Using PBEsol in VASP, we look for the share of Zn replaced by Hg that brings the lattice parameter a of ZnS (zinc blende) to 5.604 Å, within 0.030 Å. The set of possible runs is fixed: 0, 25, 50, 75 and 100 %.

The first run, at 0 %, gives 5.358 Å. The first run used the setting at one end of the range, and its value came out too low. That leaves only the settings on one side, so 50 % is tried next. It gives 5.617 Å. The result lies within the tolerance, which ends the search after two runs.